## Locating a given band gap among crystals of space group P3m1

To identify which of 8 crystals of space group P3m1 had a band gap of 1.3 eV within 0.1 eV, the candidates were calculated individually with LDA+SOC in GPAW 26.7.0. These calculations were performed on structures relaxed in advance with PBE. The following table gives the mean atomic mass of each candidate, which was known before the search began.

\begin{tabular}{lr}
\hline
candidate & mean atomic mass (u) \\
\hline
Ga3SbAs2 & 80.1 \\
ScInN2 & 46.9 \\
HfNb2SiC2 & 69.4 \\
ScAlN2 & 25.0 \\
HfMo2SiC2 & 70.4 \\
MgCdTe2 & 98.0 \\
Zn2SeS & 60.4 \\
Cd2SeS & 84.0 \\
\hline
\end{tabular}

Earlier work on crystals of space group P3m1 had shown a general tendency for a higher mean atomic mass to accompany a smaller band gap, and the search followed this tendency.

Cd2SeS was calculated first, and its band gap was found to be 0.3 eV. To raise the result, a candidate with a lower mean atomic mass was selected, namely Zn2SeS (60.4 u). It gave 1.0 eV. A straight line through the last two results put the target at a mean atomic mass of about 50.3 u. Of the candidates left, ScInN2 came nearest, at 46.9 u, and it gave 1.3 eV. This crystal satisfied the requirement of 1.3 eV, and the search closed after three runs.